Searching crystals of two elements for a target minimum direct gap

The target is a minimum direct gap of 0.9 eV, with a tolerance of 0.1 eV. There are 12 crystals of two elements to choose from. Each minimum direct gap comes from an LDA calculation in SIESTA 5.4.2. The crystal structures were relaxed with PBEsol before these calculations. Each candidate has a known mean atomic mass. These values are listed here.

```
candidate,structure,mean atomic mass (u)
Ga2O3,R-3c,37.5
WO3,P-42_1m,58.0
InS,Pnnm,73.4
Y2Se3,P-3m1,82.9
Nb2O5,Pmmn,38.0
SiGe,C2/c,50.4
GeC,wurtzite,42.3
InP,zinc blende,72.9
SiSn,Amm2,73.4
SiO2,P4_32_12,20.0
Si7Ge3,R3m,41.4
TiO2,rutile,26.6
```

The choice of candidate relies on earlier results for crystals of two elements. In those results, the minimum direct gap is mostly smaller where the mean atomic mass is higher. The search starts with TiO2. The result is 1.8 eV. The result is above the target. The next candidate should have a higher mean atomic mass. That is Nb2O5, at 38.0 u, which gives 2.8 eV. The result for Nb2O5 moved away from the target, against the rule of thumb. So the mean atomic mass is not all that counts. The search goes on. Since the value is too high, the next candidate should have a higher mean atomic mass. We take InP (72.9 u) and find 0.6 eV. This lies below the target. Next is WO3, whose mean atomic mass is lower, at 58.0 u. Its result is 0.9 eV. This crystal meets the target. No further candidates were checked.